### Selection of a crystal by maximum zone-centre phonon frequency without LO shift from crystals of space group Pmn2_1

We screen 9 crystals of space group Pmn2_1 for a maximum zone-centre phonon frequency without LO shift of 433 cm⁻¹, within 20 cm⁻¹, calculating one candidate after another with PBEsol in VASP. Earlier calculations provide the bulk moduli below for the candidates.

```
candidate	bulk modulus (GPa)
ScNbSi2	147.48
FeSbI	85.55
MgZnSe2	55.51
In2SeS	32.83
TiSiO4	248.09
GaInSe2	34.81
InBAsP	89.87
FePI	104.55
FeAsI	97.31
```

In crystals of space group Pmn2_1, earlier results link a higher bulk modulus mostly to a higher maximum zone-centre phonon frequency without LO shift. This trend guides which candidate comes next.

We start with FeAsI, which gives 288 cm⁻¹. The value is below the target. A candidate with a higher bulk modulus, ScNbSi2 at 147.48 GPa, gives 431 cm⁻¹. This lies within tolerance, so this crystal is the one sought.